# Finding the pressure that gives ZrTiO4 (P-4m2) the wanted minimum direct gap

Here the target is a minimum direct gap of 2.876 eV for ZrTiO4 (P-4m2), within 0.006 eV, and the quantity we vary is the pressure. Calculations are done with r2SCAN in VASP. Keep in mind that calculations are available only at 0, 5, 10 and 20 GPa, so the answer has to be one of these settings.

The calculation at 0 GPa comes out at 2.846 eV. A value that is too low at an extreme setting leaves only one direction open. Accordingly, 5 GPa was examined next, and it gave 2.877 eV. This meets the target of 2.876 eV within the tolerance, so no further runs are needed.